At which strain along [010] under uniaxial stress does the transverse strain of CoWP (Pnma) come to −0.156 %, within 0.030 %? This is determined from PBEsol calculations carried out in VASP. Calculations can be carried out only at -1, -0.5, +0.5 and +1 %.

The first run, at −0.5 %, gives 0.171 %.

The current value is too high. It is known that a crystal that is stretched in one direction usually shrinks across it. The search therefore moves to +0.5 %, which yields −0.160 %.

The result is within the tolerance, so the search is complete after two runs.

Interpolation between the runs places the setting for exactly −0.156 % at about +0.488 %.